# Entropy at 298 K of crystals of the CdI2 type: selection of a candidate

This section searches 9 crystals of the CdI2 type for an entropy at 298 K of 41 J/(K·mol of atoms), with a tolerance of 1 J/(K·mol of atoms). The entropy at 298 K of each candidate is computed in turn with UPET 0.3.1 at the PET-OMAD-S level.

The following table gives the volume per atom of every candidate. These values come from earlier calculations.

| candidate | volume per atom (Å³) |
|---|---|
| V2C | 10.560 |
| PtRu2 | 13.906 |
| Ag2F | 14.337 |
| IrRu2 | 13.586 |
| SrGe2 | 24.668 |
| BaSi2 | 24.576 |
| BaGe2 | 26.938 |
| CaGe2 | 22.470 |
| Ag2O | 13.673 |

The choice was guided by earlier results for crystals of the CdI2 type, in which a larger volume per atom mostly comes with a higher entropy at 298 K. The first calculation is for Ag2O and gives 35 J/(K·mol of atoms). Because the result is too low, CaGe2 is calculated next, as its volume per atom of 22.470 Å³ is larger. It gives 37 J/(K·mol of atoms). Too low a value calls for a larger volume per atom. The next candidate, SrGe2 with 24.668 Å³, gives 39 J/(K·mol of atoms). A straight line through the last two results puts the target at a volume per atom of about 26.866 Å³. Of the crystals left, BaGe2 comes nearest, at 26.938 Å³, and gives 41 J/(K·mol of atoms). With this result the search is complete: this crystal is the one required.